Finding a prescribed density within crystals of four elements

We look among 13 crystals of four elements for one with a density of 5.74 g/cm³, within 0.30 g/cm³. The candidates are calculated one after the other with r2SCAN, using VASP.

As a guide, the table below shows the mean atomic mass of each candidate, known beforehand.

```
candidate,structure,mean atomic mass (u)
Ge3SnTe2S2,P4/mmm,82.0
Al2Ga2BiSb3,Pmm2,96.0
V3Ag2TeS6,P-62m,57.4
Hf2NbVN4,Pmm2,69.6
RbYBr2Cl2,R3m,67.5
SrCa3Zn2N4,Amm2,39.5
ZrHf3Si2Ge2,Pm,103.5
NbPtIrMo5,Pmm2,120.0
InCu2BS4,I-4,47.6
InAuPdSn,F-43m,134.2
La2TiAlSe6,Fm-3m,82.6
AlGa3SbAs3,R3m,72.8
Si2Ge2SnC,Imm2,55.4
```

The choice is guided by earlier results for crystals of four elements, in which those with a higher mean atomic mass mostly have a higher density as well.

The first candidate is InCu2BS4, whose density comes out as 4.53 g/cm³. That is too low, so the next candidate is a crystal with a higher mean atomic mass: V3Ag2TeS6, whose mean atomic mass is 57.4 u. It gives 5.37 g/cm³. The last two results, taken on a straight line, point to a mean atomic mass of about 61.7 u. We therefore take RbYBr2Cl2, whose mean atomic mass of 67.5 u is nearest, and obtain 3.49 g/cm³. Here the rule of thumb fails, as RbYBr2Cl2 is further from the target. Since mean atomic mass is not all that counts, we proceed with the search. Since the value falls short of the target, the next candidate should have a higher mean atomic mass. This is La2TiAlSe6, at 82.6 u, which yields 5.71 g/cm³. This crystal is therefore the one we were looking for, and no further candidates need checking.